Density across crystals of space group I-4m2 that contain nitrogen and the search for a target value

We want to find, among 13 crystals of space group I-4m2 that contain nitrogen, one with a density of 5.4 g/cm³, give or take 0.3 g/cm³. I calculate the density with r2SCAN in VASP 6.6.1 for one candidate after the other. Here are the candidates with their mean atomic masses, which are known in advance:

| candidate | mean atomic mass (u) |
|---|---|
| TiNbCN | 42 |
| Au4IN | 155 |
| CaMgNF | 24 |
| HfTiCN | 63 |
| GaIn2As2N | 77 |
| Ga3As2N5 | 43 |
| Au4NCl | 140 |
| ScAl2In2N5 | 40 |
| ScAlIn2N4 | 45 |
| WMoN | 98 |
| TaMoN | 97 |
| Ti2Mo2CN | 52 |
| Zr2TiMoN4 | 48 |

In earlier results for crystals of space group I-4m2 that contain nitrogen, the ones with a higher mean atomic mass were mostly also the ones with a higher density, and that guided the order of the search.

1. I started with ScAlIn2N4, which gave 6.5 g/cm³.
2. Since the result is above the target, I moved to a lower mean atomic mass and took ScAl2In2N5 (40 u), which gave 5.0 g/cm³.
3. The value is too low, so the next choice was Ga3As2N5, whose mean atomic mass is higher at 43 u. It came out at 5.5 g/cm³.

Since that is close enough to 5.4 g/cm³, this crystal is the one the search was meant to find, and the search ends after three runs.